Calculations (PBEsol, Quantum ESPRESSO) are used to find at which biaxial strain in the (0001) plane the density of Al2PN (P3m1) equals 2.80 g/cm³, to within 0.01 g/cm³. Runs are possible only at the following settings: -2.4, -1.2, 0, +1.2 and +2.4 %.

A first run at 0 % gives 2.75 g/cm³. Because stretching a crystal usually lowers its density, and the value obtained so far is too low, the search was moved to -1.2 %. This run gave 2.79 g/cm³. The value is within the tolerance, and the search was stopped here, after two runs.